Here is a search problem. For Ba3ZnP2S (P4/mmm), at which pressure does the mean nearest-neighbour distance come to 2.737 Å within 0.001 Å? The runs use PBE in Quantum ESPRESSO 7.5. Only the settings 0, 0.5, 1 and 1.5 GPa are open to us, so we work with these.

Our first try is at 0 GPa, and it comes out at 2.745 Å. The current value is too high, and pressure usually brings the atoms closer together. Both together point to 0.5 GPa as the next setting. Running it gives 2.737 Å. The result falls within the tolerance, so the search is finished after two runs.